Which of 12 crystals that contain silicon has a minimum direct gap of 1.84 eV, within 0.10 eV? Candidates are calculated one after another with PBEsol in SIESTA. Prior to these calculations, the structures had been relaxed with PBE. The following table gives the mean atomic mass of each candidate, known in advance.

```
candidate   structure  mean atomic mass (u)
ZrSiC2         P6_3mc                  35.8
HfSi3O8          Cmmm                  32.6
ZnSiN2           P3m1                  30.4
SiGeSn2O8        Immm                  38.8
ScInSi2O7          C2                  29.8
Zn4SiGe3N8         P1                  38.7
Zr2TiSiO8       P-4m2                  32.2
ScNbSi2O8       I-4m2                  26.8
Mg2SiSnN4          C2                  31.4
ZrSiO4           Cmmm                  30.6
ZrSiC2           P3m1                  35.8
MgSiO3            R3c                  20.1
```

Earlier results for crystals that contain silicon show that those with a higher mean atomic mass mostly have a smaller minimum direct gap. This is used to guide the choice of candidates.

The search starts with Mg2SiSnN4, for which 2.25 eV is obtained. Since the value is too high, HfSi3O8 is calculated next for its higher mean atomic mass of 32.6 u. The result is 3.11 eV. The result for HfSi3O8 moved away from the target, against the rule of thumb, so the mean atomic mass is not all that counts. The search is continued. Since the value is too high, Zn4SiGe3N8 is calculated next for its higher mean atomic mass of 38.7 u. The result is 1.91 eV. The search among the crystals ends here, since this one fulfils the condition.